## Finding a match for a specified band gap among crystals that contain yttrium

The goal was to identify which of 13 crystals that contain yttrium has a band gap of 2.2 eV to within 0.2 eV. For this purpose, the band gap was calculated with TASK in GPAW, one candidate after another. All calculations were performed on structures that had previously been relaxed with PBEsol.

As a guide to the search, the table below lists the mean atomic mass of each candidate, which is already known.

| candidate | structure | mean atomic mass (u) |
|---|---|---|
| YScP2O8 | I-4m2 | 27 |
| YScBN3 | Imm2 | 31 |
| YPtBi | half-Heusler | 164 |
| YPdBi | half-Heusler | 135 |
| YAlO3 | R-3c | 33 |
| Y2SeO2 | I4/mmm | 58 |
| Y2TeO2 | I4/mmm | 67 |
| YNiSb | half-Heusler | 90 |
| YScAlN3 | Imm2 | 34 |
| YScN2 | C2/m | 40 |
| YPO4 | I4_1/amd | 31 |
| Y4TeSeO4 | Cmmm | 63 |
| YScInN3 | Imm2 | 48 |

The choice of candidates was guided by earlier results for crystals that contain yttrium, in which a higher mean atomic mass mostly goes together with a smaller band gap.

The search started with YPO4, whose band gap comes out as 7.8 eV. The value exceeds the target, and we therefore selected YPdBi, whose mean atomic mass of 135 u is higher. Its calculation gives 0.3 eV. As the value lies below the target, the search continued with YNiSb, which has a lower mean atomic mass of 90 u and gives 0.5 eV. The value falls short of the target, and we therefore selected Y4TeSeO4, whose mean atomic mass of 63 u is lower. Its calculation gives 2.9 eV. A straight line through the last two results puts the target at a mean atomic mass of about 71 u. Of those left, Y2TeO2 comes nearest (67 u), and it gives 2.2 eV. This crystal is therefore the one sought, and the search ended after five runs.